I searched for the strain along [001] under uniaxial stress that gave CaSiO3 (cubic perovskite) a volume per atom of 9.06 Å³ within 0.01 Å³, calculating each setting with PBEsol in Quantum ESPRESSO 7.5. Runs were possible at -4.5, -3, -1.5 and 0 % and at no other settings.

The first run, at 0 %, gave 9.12 Å³. With the result too high, I used the fact that stretching a crystal usually gives it more volume to pick the side of the next step. -3 % gave 9.01 Å³. Drawing a straight line through the last two results put the target at roughly -1.6 %, so I ran the closest available setting, -1.5 %. It gave 9.06 Å³. That matched the target of 9.06 Å³ within the tolerance, so I stopped.